Which of 11 crystals of space group P1 has a band gap of 1.1 eV, within 0.1 eV? We calculate the band gap for one candidate at a time, with PBE in Quantum ESPRESSO 7.5. The formation energy of every candidate is already known from earlier calculations. Here they are.

```
candidate	formation energy (eV/atom)
In4Sb2AsP	-0.149
Al3Ga3AsP5	-0.509
Na7AgB4O10	-1.936
SiGeN2O	-1.043
Mg2WMoH4O10	-1.930
AlGaBiP	-0.120
Li3NbTe4O12	-1.482
Na2BiSbO4	-1.405
Al4B2P5N	-0.497
SiGe3N4O2	-0.800
Ga2In2SbN3	0.114
```

Among crystals of space group P1, a higher formation energy mostly goes with a smaller band gap, according to earlier results. The search uses this to pick the next candidate. For In4Sb2AsP, the first candidate, the band gap is 0.0 eV. That is too low. So the next crystal should have a lower formation energy. We pick SiGe3N4O2, with −0.800 eV/atom. It gives 3.1 eV. Draw a straight line through the last two points. It reaches the target at a formation energy of roughly −0.380 eV/atom. Al4B2P5N, at −0.497 eV/atom, is the closest match left. It gives 1.1 eV. That is close enough to 1.1 eV. The search among the crystals ends here.